We determine the thickness of a film with (10-10) faces for which the minimum direct gap of HgTe (wurtzite) equals 0.34 eV within 0.04 eV, and we do so by running PBEsol calculations in PySCF. The crystal structures come from an earlier relaxation with r2SCAN. We can only run the calculations at 4, 8, 12 and 15.9 Å.

The search starts at 4 Å, where the result is 1.25 eV. I start at one end of the range, and the result is too high. This leaves settings on one side only. With 12 Å, the value becomes 0.57 eV. We keep the direction of the last step and go further, to 15.9 Å, where we get 0.36 eV. The search stops here, with three runs in total, because this value matches 0.34 eV closely enough.